The task is to find the biaxial strain in the (110) plane that brings the volume per atom of TaCo3 (Cu3Au type) to 11.412 Å³ within 0.020 Å³. To this end, calculations were performed with PBEsol in GPAW. It should be noted that results can be obtained only at -1.5, -0.75, 0, +0.75 and +1.5 %.

The initial run was made at −0.75 % and produced 11.516 Å³. The value obtained so far is too high. Since stretching a crystal usually gives it more volume, the next run was made at −1.5 %, which gives 11.402 Å³. The tolerance is met, and the search is accordingly closed. Between the runs, an interpolation places the exact value of 11.412 Å³ at about −1.434 %.